## Volume per atom of W2Te3Se (Pm) as a function of strain along [010] under uniaxial stress

This record follows a search for the strain along [010] under uniaxial stress that brings the volume per atom of W2Te3Se (Pm) to 24.89 Å³, within 0.02 Å³. All runs used rev-vdW-DF2 in VASP. Keep in mind that runs exist for -1.5, 0, +1.5 and +3 % only.

We start at 0 %, which gives 24.93 Å³.

The value so far is too high. Since stretching a crystal usually gives it more volume, the next run moves to −1.5 %, which gives 24.83 Å³.

Neither −1.5 % nor 0 %, which are adjacent settings, gives a result within the tolerance, although 24.89 Å³ falls between their results. Of the two, 0 % is closer, with 24.93 Å³. A linear estimate places the crossing at about −0.6 %.